## How the mean nearest-neighbour distance of HoN (rock salt) depends on share of Ho replaced by Y

At what share of Ho replaced by Y does the mean nearest-neighbour distance of HoN (rock salt) come to 2.4280 Å, to within 0.0010 Å? I looked for it with PBEsol, run in the unnamed plane-wave code. At the moment the only settings I can compute are 0, 25, 50, 75 and 100 %.

At 50 %, the first result is 2.4141 Å. This is too low. I needed a second point to see the direction. At 25 % I get 2.4093 Å. That step went the wrong way. So I tried 100 %, on the other side. It gives 2.4282 Å. That is close enough to the target of 2.4280 Å, and I stopped there.